Which of the 11 crystals that contain lanthanum has a shear modulus of 46 GPa, give or take 1 GPa? I checked one candidate at a time with PBEsol calculations in the unnamed plane-wave code. The table below collects the formation energy of the candidates from earlier calculations.

```
candidate  structure  formation energy (eV/atom)
LaI        NiAs type                       −1.33
CaLa2MnO6        R-3                       −2.94
LaScIn2O6      P-6m2                       −2.30
La2CoCuO6        R-3                       −2.22
La2Ag17         R-3m                       −0.09
La3ScN         Pm-3m                       −0.53
La2InSi         Amm2                       −0.59
LaZn       CsCl type                       −0.28
LaSb       rock salt                       −1.26
Ca3La3Cd2       R-3m                       −0.07
La3MgO         Pm-3m                       −1.24
```

The guide here was a trend from earlier results for crystals that contain lanthanum, in which a higher formation energy mostly comes with a lower shear modulus.

The first candidate was La3MgO, and its shear modulus came out as 34 GPa. Since the result was too low, I moved to a crystal with a lower formation energy, La2CoCuO6 (−2.22 eV/atom), and got 54 GPa. Since the result was too high, I moved to a crystal with a higher formation energy, LaI (−1.33 eV/atom), and got 36 GPa. The search has come to an end without a match. Going by the results so far and the rule that guided the search, the crystal we want should have a formation energy between −2.22 eV/atom and −1.33 eV/atom, but none of the untried candidates falls in that range. The closest I got was La2CoCuO6, at 54 GPa.